At what share of Br replaced by I does the maximum zone-centre vibration frequency of MgBr2 (CdI2 type) reach 275.0 cm⁻¹, within 2.0 cm⁻¹? Calculations with PBE+D3(BJ) in VASP are used to answer this. The available runs are limited to the settings 0, 37.5, 62.5, 87.5 and 100 %.

At 100 %, the starting point, the result is 266.6 cm⁻¹. The search began at the end of the range. That first value was too low. So the remaining settings all lie on one side. Next comes 62.5 %, which gives 280.3 cm⁻¹. The straight line through the two most recent results meets the target at about 77 %. The nearest possible setting is 87.5 %, and it gives 271.0 cm⁻¹. The target of 275.0 cm⁻¹ lies between the results for 62.5 % and 87.5 %, which are neighbouring settings, but neither falls within the tolerance. The closer of the two is 87.5 %, at 271.0 cm⁻¹. A linear interpolation between them reaches the target at about 77 %.